We look for a mean nearest-neighbour distance of 2.4630 Å, within 0.0300 Å, among 9 crystals that contain indium, calculating one candidate at a time with PET-OMat-S+D3(BJ) in UPET. Here are the candidates with their known mean atomic mass:

```
candidate    structure  mean atomic mass (u)
AlGa4In2As7       Imm2                  75.7
InBi2SbTe6          Pm                 142.0
Al5InAs6          C222                  58.3
Y3Al3In2N8          Pm                  43.1
InSbTe2S           R3m                 104.8
ScIn5N6           P31m                  58.6
In4AsP3          P-43m                  78.4
Ga3InS6             P1                  51.6
Ga2In4TeSe5         Cm                  93.4
```

Earlier results for crystals that contain indium show that those with a higher mean atomic mass mostly have a larger mean nearest-neighbour distance. We use this to guide the choice.

1. Candidate one is InSbTe2S, and its mean nearest-neighbour distance is 2.8538 Å.
2. This lies above the target. A crystal with a lower mean atomic mass comes next, namely AlGa4In2As7 (75.7 u), and the result is 2.5021 Å.
3. That is too high, so the next crystal should have a lower mean atomic mass: Al5InAs6, with 58.3 u. It gives 2.4694 Å.

This is the crystal we were looking for.